Target for this search: a lattice parameter a of 4.523 Å, within 0.020 Å, among 12 crystals of space group P-4m2 that contain antimony. The candidates are calculated one by one with MACE-MPA-0+D3(BJ) in MACE.

The candidates and their known values of the mean atomic mass are listed below.

| candidate | mean atomic mass (u) |
|---|---|
| In2SbP | 95.6 |
| Al2SbP | 51.7 |
| Al2Ga4Sb3P3 | 65.9 |
| GaAlSb2 | 85.1 |
| InAlSb2 | 96.3 |
| GaInSb2 | 107.0 |
| AlBiSb2 | 119.9 |
| GaIn3Sb2As2 | 100.9 |
| B2SbAs | 54.6 |
| Ga4Sb2AsP | 78.5 |
| Ga2SbP | 73.0 |
| AlTlSb2 | 118.7 |

In earlier work on crystals of space group P-4m2 that contain antimony, crystals with a higher mean atomic mass have mostly shown a larger lattice parameter a. The next candidate is chosen with this in mind.

The first calculation, for GaInSb2, yielded 4.457 Å. As the value is too low, the search moved to a higher mean atomic mass, choosing AlTlSb2 (118.7 u). The calculation gave 4.517 Å. The result matches the target of 4.523 Å, so this is the crystal that was looked for. The search took two runs.